**Finding a crystal with the wanted formation energy among crystals that contain boron**

The question was which of 12 crystals that contain boron had a formation energy of −0.36 eV/atom, within 0.03 eV/atom. I calculated the formation energy for one candidate at a time with PBE in GPAW 26.7.0. The table below lists the volume per atom of each candidate, taken from earlier calculations.

```
candidate	volume per atom (Å³)
Ga2BAs3 (P3m1)	20.592
B2SbAs (P3m1)	16.065
NbGe2B (R3m)	15.569
Fe3CoB4 (Pm)	7.971
AlB2P3 (R32)	17.843
BN (zinc blende)	5.943
SrB6 (Pm-3m)	10.571
AlBAs2 (P3m1)	18.652
FePdB2 (Amm2)	9.348
Re3B (Cmcm)	12.492
CrGa2B2 (Imm2)	11.877
B4As3N (Pmm2)	11.776
```

I relied on a trend seen in earlier results for crystals that contain boron: a larger volume per atom mostly came with a higher formation energy.

1. My first pick was NbGe2B, with a result of 0.14 eV/atom.
2. The result was above the target, so the next candidate needed a smaller volume per atom. I chose FePdB2 (9.348 Å³), which gave −0.10 eV/atom.
3. That was too high, so I took a crystal with a smaller volume per atom next: BN, with a volume per atom of 5.943 Å³. It gave −1.18 eV/atom.
4. A linear estimate from the previous two results put the target at a volume per atom near 8.528 Å³. Next was Fe3CoB4, whose volume per atom of 7.971 Å³ was the closest left, and it came out at −0.35 eV/atom.

With this crystal inside the tolerance, the search was complete after four runs.